# Among crystals of three elements: a crystal with a specified longitudinal speed of sound

The aim is to find, among 10 crystals of three elements, one with a longitudinal speed of sound of 6.3 km/s, to within 0.1 km/s. The longitudinal speed of sound is calculated with MACE-MPA-0 in MACE, one candidate at a time. Each candidate's mean atomic mass is known in advance:

| candidate | mean atomic mass (u) |
|---|---|
| Hf6CO (P312) | 137.4 |
| Pd6Si2Ge (P-62m) | 85.3 |
| MgCuO2 (P3m1) | 30.0 |
| ScFePd (Imma) | 69.1 |
| HfNbN2 (Pmmn) | 74.9 |
| PdPt3Si8 (C2/m) | 76.4 |
| CaNi3C (Pm-3m) | 45.6 |
| Al2CoPt (Imm2) | 77.0 |
| TiCdN2 (I-42d) | 47.1 |
| Al2CoRu (I4_1/amd) | 53.5 |

Among crystals of three elements, a higher mean atomic mass has mostly gone with a lower longitudinal speed of sound in earlier results. The choice follows this. The first candidate is ScFePd, with a longitudinal speed of sound of 4.6 km/s. As the value is below the target, MgCuO2 is chosen next for its lower mean atomic mass of 30.0 u. It yields 6.2 km/s. Close enough to 6.3 km/s, so this crystal is the one looked for.